The search asks which of 15 crystals that contain germanium has a band gap of 2.9 eV, within 0.1 eV. The band gap is calculated with HSE06 in VASP, one candidate at a time. The calculations start from crystal structures that had previously been relaxed with r2SCAN. The following table lists the candidates together with their mean atomic masses, which were available beforehand.

```
candidate       structure  mean atomic mass (u)
MgHgGe2As4            I-4                  83.7
Ge5C                 P3m1                  62.5
HfSi2GeO8           I-4m2                  36.3
GeO                  Cmce                  44.3
BaAlGeF            P4/nmm                  64.0
GaGeSnSb3Te8           Pm                 117.7
Cu2HgGeTe2S2         Fmm2                  90.0
TaGe          zinc blende                 126.8
TiGeO4             P2_1/c                  30.7
Cu4SiGeS6              P1                  45.6
GeP2                 Pa-3                  44.9
Ga2GeO5              C2/c                  36.5
Ge5Te4Se           I4/mmm                  95.3
TiCu4GeS6              Cm                  47.3
CsLaGe2O6          P4/mmm                  51.3
```

In earlier results for crystals that contain germanium, a smaller band gap mostly appears together with a higher mean atomic mass, and the search used this relation to decide which candidates to calculate. A first calculation, for Ge5C, returns 0.0 eV. To bring the value up, the search turns to TiGeO4, which has a lower mean atomic mass of 30.7 u. Its result is 3.1 eV. A straight line through the last two results puts the target at a mean atomic mass of about 32.8 u. Of the candidates left, HfSi2GeO8 comes closest, with 36.3 u, and gives 3.3 eV. With HfSi2GeO8, the result moved the wrong way despite the rule of thumb, so other factors besides the mean atomic mass play a part. The search is continued. To bring the value down, the search turns to GeO, which has a higher mean atomic mass of 44.3 u. Its result is 2.9 eV. With this the search ended, since this crystal meets the target of 2.9 eV, after four runs in total.